The elastic constant C44 of 12 crystals of three elements is calculated one by one with HSEsol in the unnamed code until one comes within 3.00 GPa of 17.86 GPa. Earlier calculations give the following volume per atom for each of the candidates.

| candidate | volume per atom (Å³) |
|---|---|
| InCuSn (half-Heusler) | 20.9 |
| Y3MgN (Pm-3m) | 22.7 |
| HfZn3Al3 (R-3m) | 17.8 |
| ZrNbC2 (P-3m1) | 11.7 |
| CuPd2Sn (P4/mmm) | 14.9 |
| SrNiBr6 (R-3m) | 29.5 |
| SrNiF6 (R-3m) | 11.8 |
| Y3ZnN (Pm-3m) | 21.2 |
| NiPd2Sn (P4/mmm) | 14.4 |
| Ta6AlNi (Pm-3) | 16.4 |
| InAuSn (half-Heusler) | 23.6 |
| Y3CdN (Pm-3m) | 21.9 |

Since earlier results for crystals of three elements show that those with a larger volume per atom mostly have a lower elastic constant C44, the volume per atom of each candidate offered a guide to where its elastic constant C44 would lie.

InCuSn is calculated first. Its elastic constant C44 is 25.74 GPa. The result is too high. Turning to a larger volume per atom, the next candidate is Y3CdN (21.9 Å³), which gives 73.19 GPa. Contrary to the rule of thumb, Y3CdN lies further from the target, which shows that the volume per atom alone does not decide the result. The search goes on. With the value too high, a candidate with a larger volume per atom follows. InAuSn, whose volume per atom is 23.6 Å³, gives 19.81 GPa. The search ends here, as this crystal is the one that was looked for.